Which biaxial strain in the (11-20) plane gives the wanted density for InTlB2O6 (R-3)

The density of InTlB2O6 (R-3) should come to 6.86 g/cm³, within 0.01 g/cm³. The question is which biaxial strain in the (11-20) plane achieves this. Runs with LDA in CP2K are used to find out. Only -3, -2, -1 and 0 % can be used. Other settings are not available for runs.

A first calculation at 0 % gives 6.71 g/cm³.

The value so far is too low. It is known that stretching a crystal usually lowers its density. The next setting is therefore −2 %. It gives 6.86 g/cm³. That is close enough to 6.86 g/cm³. No further runs are needed.